Task: find the pressure at which BeCdSi2P4 (I-4) has a band gap of 1.24 eV (tolerance 0.01 eV). Method: PBEsol, in GPAW 26.7.0 with local orbitals. Structures: relaxed with PBE before these calculations. Runs can be made only at 0, 4, 8, 12 and 16 GPa.

First run, at 16 GPa: 1.04 eV. The starting setting was at one end of the range, and it fell short. Hence only settings on the opposite side are left, and 12 GPa is tried next, giving 1.11 eV. Estimate (straight line, last two runs): 4.6 GPa. Available setting closest to it: 4 GPa, with 1.24 eV. That meets the target of 1.24 eV within the tolerance, so no further run is needed.